### Density of HfRe2 (P6_3/mmc) as a function of share of Hf replaced by Zr

The search determines the share of Hf replaced by Zr at which the density of HfRe2 (P6_3/mmc) reaches 14.97 g/cm³ to within 0.20 g/cm³, using PBEsol calculations in GPAW. Results are available solely for 0, 25, 50, 75 and 100 %.

Run one, at 50 %, gives 16.56 g/cm³.

To learn which way lowers the value, which is too high, a second run at 75 % follows, with 15.80 g/cm³.

Continuing in the same direction to 100 % gives 15.05 g/cm³.

This is within the tolerance of the target, and the search ends.